## Searching crystals of space group I4/mmm for a target maximum zone-centre phonon frequency without LO shift

This search looks among 9 crystals of space group I4/mmm for one whose maximum zone-centre phonon frequency without LO shift equals 259 cm⁻¹, within 20 cm⁻¹. Candidates are calculated one after the other with PBE in Quantum ESPRESSO. Previous calculations have determined the bulk modulus of each candidate. These values are collected in the table below.

| candidate | bulk modulus (GPa) |
|---|---|
| Sc2AlN3 | 202.91 |
| Sc4InN5 | 186.15 |
| Sr4Sb2O | 41.51 |
| AuPdSn | 104.73 |
| Sc2SeO2 | 98.71 |
| Li4AgCl5 | 32.39 |
| YSc2InN4 | 174.80 |
| Sc4AlN5 | 201.00 |
| Na4BrCl3 | 22.32 |

Previous results for crystals of space group I4/mmm point to a common trend, in which candidates with a higher bulk modulus mostly have a higher maximum zone-centre phonon frequency without LO shift. This trend is used to pick the next candidate. The first crystal to be calculated is Sc2SeO2, and the result is 582 cm⁻¹. The result is above the target. The search therefore moves to a crystal with a lower bulk modulus, Li4AgCl5 (32.39 GPa), which gives 341 cm⁻¹. The last result exceeds the target, so Na4BrCl3 is calculated next, with a lower bulk modulus of 22.32 GPa. It gives 180 cm⁻¹. With the results at hand and the rule that steered the search, a suitable crystal would have a bulk modulus somewhere between 22.32 GPa and 32.39 GPa. Among the candidates not yet tried, none lies in that range, and the search is closed after three runs. For reference, the closest value found was 180 cm⁻¹, obtained for Na4BrCl3.